Calculations with AM05 in SIESTA are used to find the biaxial strain in the (11-20) plane at which the band gap of AlInO3 (R3m) comes to 2.085 eV, to within 0.004 eV. Calculations are available only at -3, -2, -1 and 0 %.

Initially, a run is made at 0 %. It returns 2.037 eV.

A value that is too low at the very edge of the range leaves only one direction open. Accordingly, -1 % is tried next, with a result of 2.083 eV.

The result meets the target of 2.085 eV within the tolerance, so the search stops after two runs.